The lattice parameter c of Zr2HfNb2N5 (R3m) is to be brought to 38.36 Å, within 0.03 Å, by choosing the pressure. Each run is a PET-OMAD-S calculation in UPET. We may carry out runs at 0, 4, 8, 12 and 16 GPa and at no intermediate or additional settings.

At 16 GPa the result is 37.87 Å. So far the result is too low, and pressure usually shortens the lattice parameters. This points to 8 GPa, where we obtain 38.19 Å.

A linear estimate from the last two runs puts the target near 3.7 GPa. We take the closest setting, 4 GPa, and obtain 38.35 Å. That lies within the tolerance, and the search is complete after three runs.

The runs described above are collected in the following table, in the order they were performed.

| pressure (GPa) | c (Å) |
|---|---|
| 16 | 37.87 |
| 8 | 38.19 |
| 4 | 38.35 |